**Adjusting pressure to set the linear thermal expansion coefficient at 300 K of Sb (R-3m)**

For Sb (R-3m), the pressure giving a linear thermal expansion coefficient at 300 K of 8.6 ×10⁻⁶/K, within 0.2 ×10⁻⁶/K, was sought. The runs used PBEsol in VASP 6.6.1. Runs were available for 0, 0.5, 1 and 2 GPa, and only for these.

A first run was made at 0 GPa. It gave 10.6 ×10⁻⁶/K. The value from the first run was too high. That run had used an extreme setting, so all remaining settings lay on one side of it, and 1 GPa came next, giving 9.2 ×10⁻⁶/K. Moving in the same direction, the next run was at 2 GPa, which gave 8.2 ×10⁻⁶/K. Between the neighbouring settings 1 GPa and 2 GPa, the results bracketed the target of 8.6 ×10⁻⁶/K, yet neither lay within the tolerance. The nearer of the two was 2 GPa, at 8.2 ×10⁻⁶/K. Interpolating in a straight line gave about 1.60 GPa for the target.